# Finding the share of Si replaced by Sn that gave Si5GeN8 (Pm) a set lattice parameter c

Goal: a lattice parameter c of 8.70 Å (within 0.05 Å) for Si5GeN8 (Pm), to be reached by adjusting the share of Si replaced by Sn. All runs used PBEsol in VASP. The runs were limited to 0, 40, 60, 80 and 100 %. No other settings were possible.

The series began at 0 %, with a result of 7.70 Å. The result of the first run, made at an end of the range of settings, was too low. That left only the settings on one side. 60 % was tried next and gave 8.38 Å. A straight line through the last two runs reached the target at about 88 %. The nearest available setting was 80 %, which gave 8.48 Å. The change went toward the target but did not reach it. A run further on, at 100 %, gave 8.73 Å. The search ended here, since the result was inside the tolerance. Total: four runs.